### Finding the biaxial strain in the (010) plane at which YAl2GaN4 (Cmmm) reaches a wanted minimum direct gap

Problem: at which biaxial strain in the (010) plane does the minimum direct gap of YAl2GaN4 (Cmmm) reach 2.4 eV, within 0.1 eV? I answer this with mBJ calculations in VASP. I did not relax the structures again, as this had been done beforehand with PBE. The settings available to me are 0, +1.5, +3 and +4.5 %, and nothing in between.

I start at 0 %, which gives 3.0 eV. Starting from the extreme setting gave a value that is too high, so I move inward to +3 %. The result is 2.6 eV. A straight line through the last two runs reaches the target at about +4.5 %. The nearest available setting is +4.5 %, which gives 2.4 eV. I am now within the tolerance of the target and stop after three runs.

The following table gathers the runs in sequence, from the first to the last.

| strain (%) | minimum direct gap (eV) |
|---|---|
| 0 | 3.0 |
| 3 | 2.6 |
| 4.5 | 2.4 |